At which pressure does the lattice parameter c of In5Sb3As2 (R3m) come to 54.85 Å, within 0.04 Å? Calculations with PET-OMAD-S in UPET 0.3.1 are used to answer this. No runs can be made at settings other than 0, 0.5, 1 and 2 GPa.

At 0 GPa, the first calculation gives 55.06 Å. The value so far is too high. Since pressure usually shortens the lattice parameters, the next setting is 0.5 GPa, which gives 54.87 Å. This meets the target within the tolerance. The search ends after two runs.